**Finding the biaxial strain in its plane that gives BSb (single layer) a target minimum direct gap**

The question is at which biaxial strain in its plane the minimum direct gap of BSb (single layer) reaches 0.328 eV, within 0.007 eV. I approached it with PBE calculations in the unnamed code. Please keep in mind that only 0, +1.2, +2.4 and +3.6 % can be computed. Intermediate settings are not accessible.

At 0 %, the calculation gives 0.310 eV. Since the starting point was an extreme setting and the result was too low, the search can only move in one direction. The next candidate is +1.2 %, and it yields 0.344 eV. The target of 0.328 eV falls between the results obtained at the neighbouring settings 0 % and +1.2 %. Neither is within the tolerance, so no setting is found. The closest result is the one for +1.2 %, namely 0.344 eV. A linear estimate between the two points gives about +0.6 %.